# Selecting from crystals of four elements by formation energy

There are 15 crystals of four elements to choose from. We want a formation energy of -0.885 eV/atom, with a tolerance of 0.100 eV/atom. The unnamed code computes one candidate at a time with r2SCAN.

The table gives the volume per atom for each candidate. These values come from earlier calculations.

| candidate | volume per atom (Å³) |
|---|---|
| LaAl2FeO6 (I-42m) | 10.062 |
| InAgHg2Te4 (I-42m) | 34.783 |
| HfTaNb2N4 (P3m1) | 10.850 |
| Lu5Y2GaN8 (P4/mmm) | 13.286 |
| SrSn2PbO6 (Fm-3m) | 13.463 |
| Lu2MgHfO6 (R3) | 12.415 |
| CaZr2PbO6 (Cmmm) | 13.713 |
| Ti2Pb2N3F3 (Pmmm) | 13.083 |
| Si8Ge3Sn2C3 (P3m1) | 18.469 |
| HfSi2GeO8 (I-4m2) | 10.064 |
| Zn2PbTe2Se (Cm) | 30.808 |
| SrCd2AsP (P4mm) | 27.994 |
| Zn4Cd2Se3S3 (Cm) | 22.972 |
| MnCoOsSi (F-43m) | 12.107 |
| LaTaSi2O8 (I-4m2) | 11.802 |

Earlier results for crystals of four elements show a pattern. Those with a larger volume per atom mostly have a higher formation energy. This guides the choice.

The first calculation is for LaAl2FeO6. It yields -2.853 eV/atom.

This is too low. So a crystal with a larger volume per atom comes next. That is Zn4Cd2Se3S3, with a volume per atom of 22.972 Å³. It gives -0.847 eV/atom.

The result meets -0.885 eV/atom. So this crystal is the answer.